At what biaxial strain in the (110) plane does the minimum direct gap of Ba2CaWO6 (I4/m) come to 2.872 eV, within 0.005 eV? Calculations with LDA in VASP answer this. All calculations start from crystal structures relaxed with r2SCAN. The available settings are limited to -4.5, -3, -1.5 and 0 %.

The first run, at 0 %, gives 2.770 eV.

The first run already used a setting at one end of the range, and its result came out too low. That leaves only the settings on one side, so the next run uses −1.5 %, which gives 2.793 eV.

Still short of the target, though closer. Going further, to −3 %, we obtain 2.825 eV.

The last two runs, joined by a straight line, put the target at roughly −5.2 %. At −4.5 %, the closest setting to that, the result is 2.870 eV.

The result is close enough to the target, so we are done after four runs.

All the runs from this section are collected in the following table, in the order in which they were done.

```
strain (%)  minimum direct gap (eV)
0                             2.770
−1.5                          2.793
−3                            2.825
−4.5                          2.870
```